At which biaxial strain in the (001) plane does the maximum zone-centre phonon frequency without LO shift of TiSiO4 (Cmmm) come to 979 cm⁻¹, to within 5 cm⁻¹? Calculations with rigid-ion Morse in LAMMPS 22 Jul 2025 are used to answer this. Calculations are available only at the following settings: -3, -1.5, 0, +1.5 and +3 %.

The first run, at 0 %, gives 953 cm⁻¹.

This is below the target. Since a single run does not show which direction to take, a second run is made at -3 %. It gives 1013 cm⁻¹.

From the last two runs, a linear estimate puts the target at about -1.3 %. Of the settings available, -1.5 % lies closest, and there the result is 981 cm⁻¹.

This lies within the tolerance around the target of 979 cm⁻¹, and the search ends after three runs.